The aim is to find the biaxial strain in the (001) plane at which the in-plane stress of Cu2AuSn3 (Cm) reaches -0.67 GPa, within 0.10 GPa. Calculations with MACE-MPA-0 in MACE are used to answer this. Only the settings -1.5, -0.75, +0.75 and +1.5 % were available for the runs.

A first calculation at -1.5 % returns -1.38 GPa. At this point the result is too low. It is known that more stretching needs more tensile stress. This points the search toward -0.75 %, where the value is -0.67 GPa. That value is close enough to the target of -0.67 GPa, and no further runs are needed.